For Mg3SnTe2Se2 (Pmmm), we seek the strain along [001] under uniaxial stress at which the mean nearest-neighbour distance comes to 2.884 Å within 0.001 Å, using r2SCAN calculations in VASP. Calculations are available only at 0, +0.75, +1.5 and +2.25 %, so the answer must be chosen from these settings.

The first run, at 0 %, gives 2.872 Å.

It is known that stretching a crystal usually moves its atoms apart. The present value is too low, so the search moves to +0.75 % and obtains 2.877 Å.

A linear estimate from the last two results puts the target at about +1.80 %, so the run is made at +1.5 %, the closest setting available, and gives 2.882 Å.

As the previous step helped but did not suffice, the setting is moved on to +2.25 %. The result is 2.888 Å.

Neither +1.5 % nor +2.25 % reaches 2.884 Å within the tolerance, although their results enclose it and the two settings are neighbours. The better of them is +1.5 %, giving 2.882 Å. A straight line between their results meets the target at about +1.75 %.